**Finding the strain along [11-20] under uniaxial stress that gives Al2In4Sb3As3 (P3m1) a chosen volume per atom**

Task: find the strain along [11-20] under uniaxial stress that brings the volume per atom of Al2In4Sb3As3 (P3m1) to 29.80 Å³. The result may deviate by 0.02 Å³. We compute with PBEsol in VASP 6.6.1. Only the following settings can be computed: -1.6, -0.8, 0, +0.8 and +1.6 %.

The search begins at +0.8 %. This gives 29.69 Å³.

The value so far is too low. We know that stretching a crystal usually gives it more volume. The next setting is therefore +1.6 %. It gives 29.80 Å³. That lies within the tolerance. The search took two runs.